For La2I3Br3 (P-6), the aim is a band gap of 2.40 eV, within 0.01 eV, by adjusting the biaxial strain in the (11-20) plane. Each run is calculated with PBEsol in SIESTA. No settings other than -3, -2, -1 and 0 % were accessible to the calculations.

At 0 %, the first run yields 2.57 eV. The first run, at the extreme end of the available settings, gives a value above the target, so only the settings on one side remain. The next is -2 %, which gives 2.46 eV. By a linear estimate from the last two runs, the target lies at about -3.1 %. The nearest setting, -3 %, yields 2.40 eV. With this value inside the tolerance, no further runs are needed.

The table below summarizes every run, arranged in the sequence in which it was performed.

```
strain (%)  band gap (eV)
0                    2.57
-2                   2.46
-3                   2.40
```